The goal here is to find, among 11 crystals of space group R3m, a crystal with a maximum zone-centre phonon frequency without LO shift of 386.09 cm⁻¹, within 20.00 cm⁻¹. Each candidate is calculated separately with PET-MAD-S 1.6 in UPET.

We start from the bulk modulus of each candidate, which earlier calculations have already provided:

| candidate | bulk modulus (GPa) |
|---|---|
| Cd2Sn2Se3S | 59.5 |
| HfMoSiC | 193.6 |
| VGe2Sb | 54.7 |
| SiGe3Sn | 61.1 |
| CuAgBr2 | 39.1 |
| AlInSbN | 68.6 |
| Si3Ge4Sn3 | 60.4 |
| Cd2AsCl | 34.1 |
| NbSi3C4 | 203.7 |
| Al7P3N4 | 131.4 |
| BSbAsP | 59.6 |

For crystals of space group R3m, a higher bulk modulus has mostly gone together with a higher maximum zone-centre phonon frequency without LO shift in earlier results, and this helps us decide which candidate to try. The search starts with VGe2Sb, which gives 255.57 cm⁻¹. Too low. The next choice is AlInSbN, with a higher bulk modulus of 68.6 GPa, and it yields 683.03 cm⁻¹. Drawing a straight line through the previous two points, the target should be near a bulk modulus of 58.9 GPa. The nearest remaining candidate is Cd2Sn2Se3S, at 59.5 GPa, which gives 213.50 cm⁻¹. Since the result is below the target, we look for a higher bulk modulus. SiGe3Sn, at 61.1 GPa, gives 387.97 cm⁻¹. This crystal is the one we were looking for, so the search ends after four runs.